We look for a transverse speed of sound of 3.658 km/s, within 0.100 km/s, among 14 crystals of space group Cmmm that contain oxygen. One crystal is calculated at a time. The method is PBEsol, and the program is VASP.

For reference, the table gives the mean nearest-neighbour distance of all candidates. The numbers are from earlier calculations.

| candidate | mean nearest-neighbour distance (Å) |
|---|---|
| KTaO3 | 2.1321 |
| YNbO4 | 2.0171 |
| TiGeO4 | 1.9123 |
| ScSbO4 | 2.0032 |
| MgZnO2 | 1.9483 |
| Y4TeSeO4 | 2.4371 |
| HfWO4 | 2.0244 |
| W2MoO9 | 1.9006 |
| ZrHfO4 | 2.0803 |
| SrCaZr2O6 | 2.1710 |
| Ca3ZnO4 | 2.2954 |
| Mg3ZnS2O2 | 2.2387 |
| ScPO4 | 1.7645 |
| Si3CO8 | 1.6883 |

Among crystals of space group Cmmm that contain oxygen, a larger mean nearest-neighbour distance usually goes with a lower transverse speed of sound. The search uses this to pick the next candidate.

The first candidate is W2MoO9. Its transverse speed of sound comes out as 4.494 km/s. The result is above the target. The next candidate should have a larger mean nearest-neighbour distance. That is ZrHfO4, at 2.0803 Å, which gives 3.692 km/s. The search is complete after two runs. This crystal meets the target.